### Searching crystals of space group P4/mmm for a target longitudinal speed of sound

Which of 12 crystals of space group P4/mmm has a longitudinal speed of sound of 2.9 km/s, within 0.2 km/s? The longitudinal speed of sound is calculated for one candidate at a time with AM05 in SIESTA. The volume per atom of each candidate is known from earlier calculations. The table lists it.

| candidate | volume per atom (Å³) |
|---|---|
| HfSF2 | 20.5 |
| K2ICl | 39.7 |
| TaMoC2 | 10.5 |
| Ba2ZrHfO6 | 14.6 |
| CsMg4As2P | 26.4 |
| Ba2ScTaO6 | 13.9 |
| KGeI2Br | 37.9 |
| ZrSF2 | 21.2 |
| Pb2SeS | 27.8 |
| Ba2ZrSnO6 | 14.5 |
| RbMg4As2P | 25.6 |
| TiSF2 | 17.6 |

Among crystals of space group P4/mmm, those with a larger volume per atom mostly have a lower longitudinal speed of sound. Earlier results show this. The search uses it. ZrSF2 goes first and gives 6.7 km/s. The result is above the target, so a crystal with a larger volume per atom comes next. This is K2ICl, with 39.7 Å³. Its result is 2.9 km/s. This is the crystal sought. The search took two runs.